# Surface energy across films with (10-11) faces: search for a target value

This search goes through 13 films with (10-11) faces, calculating the surface energy of each in turn with PET-OMAD-S in UPET 0.3.1, until one reaches 2.113 J/m² within 0.090 J/m².

From earlier calculations, each candidate has a known mean nearest-neighbour distance:

```
candidate          crystal structure    film  mean nearest-neighbour distance (Å)
Mg3P2(10-11)                   P-3m1  12.5 Å                                 2.51
AlB2(10-11)                   P6/mmm  12.2 Å                                 1.91
Ga3Ge2(10-11)                   R-3m   5.3 Å                                 2.61
CaZn2As2(10-11)                P-3m1   6.4 Å                                 2.51
LaAu2(10-11)                  P6/mmm  13.5 Å                                 2.89
Pt3Te4(10-11)                   R-3m   3.4 Å                                 2.58
InAuSn(10-11)                   R-3m   8.0 Å                                 2.74
Fe(10-11)                        hcp  11.2 Å                                 2.33
Zr(10-11)                        hcp  12.1 Å                                 3.03
AlCoO3(10-11)                    R-3   7.9 Å                                 1.81
SnSb2Te2S2(10-11)               R-3m   3.5 Å                                 2.66
SiC4(10-11)                     R-3m   4.8 Å                                 1.52
Li2SnN2(10-11)                 P-3m1  10.1 Å                                 2.09
```

Among films with (10-11) faces, earlier results show that a larger mean nearest-neighbour distance mostly goes with a lower surface energy, and the choice follows this.

A first calculation, for InAuSn(10-11), returns 0.656 J/m². Since the result falls short of the target, Li2SnN2(10-11) follows, with a smaller mean nearest-neighbour distance of 2.09 Å, and yields 0.799 J/m². With the value too low, AlCoO3(10-11) is tried next for its smaller mean nearest-neighbour distance of 1.81 Å. Result: 2.596 J/m². From the last two results, a straight line points to a mean nearest-neighbour distance near 1.89 Å. Running AlB2(10-11), at 1.91 Å, gives 1.683 J/m². Between 1.81 Å and 1.91 Å is where the mean nearest-neighbour distance of the wanted crystal should lie, judging by the results so far and the rule used for the search. No untried candidate lies in that range, so the search ends without a result. The closest value, 1.683 J/m², belongs to AlB2(10-11).